### Crystals of four elements: picking a crystal by its net spin moment per atom

The search covers 11 crystals of four elements. The goal is a net spin moment per atom of 1.07 μB within 0.05 μB, calculated for each candidate in turn with PBEsol in Quantum ESPRESSO.

For each candidate we already know the density of states near the Fermi level from previous calculations, as the table shows.

| candidate | structure | DOS within 0.2 eV of the Fermi level (states/eV per atom) |
|---|---|---|
| Li2HfVO4 | P4/mmm | 0.263 |
| MnFeNi3Pt3 | Pmm2 | 0.676 |
| LiMn2AgO4 | Pmm2 | 0.367 |
| ScCr2CuSe6 | R3 | 0.440 |
| Mn3Co3Ni2N2 | P4mm | 1.149 |
| BaHfTi2O6 | I-42m | 0.453 |
| La2AlRuO6 | R-3 | 0.448 |
| MnNiRhSn | F-43m | 0.736 |
| K2MnAgF6 | Fm-3m | 0.201 |
| Mn2FeSe2S | P3m1 | 0.628 |
| Mn3Fe3GeSn | P-6m2 | 0.830 |

For crystals of four elements, previous calculations show that density of states near the Fermi level and net spin moment per atom mostly rise together. A higher density of states near the Fermi level thus points to a larger net spin moment per atom, and we choose accordingly. The first candidate is BaHfTi2O6, and its net spin moment per atom comes out as 0.20 μB. The value is too low. Next is Mn3Fe3GeSn, whose density of states near the Fermi level of 0.830 states/eV per atom is higher, and the result is 1.36 μB. A linear estimate from the last two results points to a density of states near the Fermi level near 0.736 states/eV per atom. The closest remaining candidate is MnNiRhSn (0.736 states/eV per atom), which yields 1.06 μB. That matches the target of 1.07 μB, and the search ends after three runs.